**Screening crystals that contain tantalum for a target density**

This example shows how to search 14 crystals that contain tantalum for a density of 11.7 g/cm³, to within 0.3 g/cm³, by calculating the density of one candidate at a time with revPBE in GPAW 26.7.0.

The mean atomic mass is already known for all the candidates. It is listed below.

```
candidate           mean atomic mass (u)
Ta2Nb (P-3m1)                      151.6
ZrTaCN (P3m1)                       74.5
TiTaRu2 (Heusler)                  107.7
Ta2VWC2 (P3m1)                     103.5
TaC (rock salt)                     96.5
Ta8C5 (R-3m)                       116.0
TaNbC2 (P4/mmm)                     74.5
Li2TaSbO6 (R3)                      41.3
TaMo3 (Pm-3n)                      117.2
Li2TaPO6 (R3)                       32.2
TaGe (zinc blende)                 126.8
Li2TaNbO6 (R3)                      38.4
TaW3 (Pm-3n)                       183.1
TiTaCu2 (Heusler)                   89.0
```

For crystals that contain tantalum, earlier results suggest that the density is mostly higher where the mean atomic mass is higher. This is our guide in choosing the next candidate.

First, TaNbC2: the calculation gives 10.9 g/cm³. Too low. Following the rule of thumb, we move to a higher mean atomic mass and try TiTaCu2 (89.0 u), which gives 9.8 g/cm³. The result for TiTaCu2 has moved away from the target, against the rule of thumb, so mean atomic mass is not all that counts. We carry on with the search. Since the value is too low, we look for a higher mean atomic mass. TiTaRu2 has 107.7 u, and its result is 11.5 g/cm³. This is close enough, so this crystal is our answer after three runs.